Let's search 12 crystals of space group C2/m that contain oxygen for one whose density comes to 7.2 g/cm³, within 0.1 g/cm³, calculating one candidate at a time with SevenNet-0 in SevenNet. Each candidate comes with a known mean atomic mass:

```
candidate   mean atomic mass (u)
InAgO                      79.56
Cr2GaAuO4                  54.34
Li5TaO5                    26.88
Cs2CuAuO2                  93.06
La2LuAlO6                  57.58
LaYO3                      55.16
LiCrO2                     22.73
V2Cd2O7                    39.88
Li3ZnCo2O6                 25.00
Na2IrO3                    47.70
Sc2Al2SiO8                 23.07
MgZn2SnO4                  42.22
```

Here is what guides the choice: among crystals of space group C2/m that contain oxygen, a higher mean atomic mass mostly goes with a higher density, going by earlier results.

The search opens with Li3ZnCo2O6, with a density of 4.8 g/cm³. The result lies below the target. The next candidate therefore has a higher mean atomic mass, namely La2LuAlO6 at 57.58 u, and gives 7.4 g/cm³. Drawing a straight line through these two points, the target falls near a mean atomic mass of 55.07 u. Closest among the remaining crystals is LaYO3 (55.16 u), which gives 6.0 g/cm³. So this is where the search ends up after three runs. From the results so far and the rule we used to steer it, the crystal we want should have a mean atomic mass between 55.16 u and 57.58 u, with 7.2 g/cm³ as the goal. None of the candidates we haven't tried yet falls inside that range. The closest result was for La2LuAlO6, at 7.4 g/cm³.